Control of band gap in Ga3As2P (P3m1) by shear strain between [1-100] and [0001]

We determine the shear strain between [1-100] and [0001] at which the band gap of Ga3As2P (P3m1) reaches 0.691 eV to within 0.008 eV, using PBEsol calculations in VASP 6.6.1. The search is restricted to the discrete settings 0, +1.12, +2.25 and +3.38 %.

A first run is performed at 0 % and gives 0.754 eV.

The starting setting lay at the end of the available range and produced a value that was too high. Only settings on one side are thus admissible, and +2.25 %, tested next, gives 0.707 eV.

From a linear estimate through the last two points, the target should lie at roughly +3.0 %. At +3.38 %, the closest available setting, we obtain 0.668 eV.

No admissible setting is found: +2.25 % and +3.38 % are neighbouring settings whose results bracket 0.691 eV, but neither lies within the tolerance. The nearest result, 0.707 eV, is obtained with +2.25 %, and a straight line between the two results reaches the target at about +2.7 %.